Problem: determine the strain along [110] under uniaxial stress that gives MoSi2 (I4/mmm) a volume per atom of 13.45 Å³ ± 0.01 Å³. Method: PBEsol, as run in SIESTA 5.4.2. For this question, the available settings are -0.8, 0, +0.8 and +1.6 % only.

Starting at 0 %, the calculation gives 13.29 Å³. The current value is too low, and stretching a crystal usually gives it more volume. Accordingly, +0.8 % is chosen next. It gives 13.37 Å³.

The last two results, joined by a straight line, meet the target at about +1.60 %. At +1.6 %, the available setting closest to this, the result is 13.45 Å³. This meets the target of 13.45 Å³ within the tolerance. The search is complete.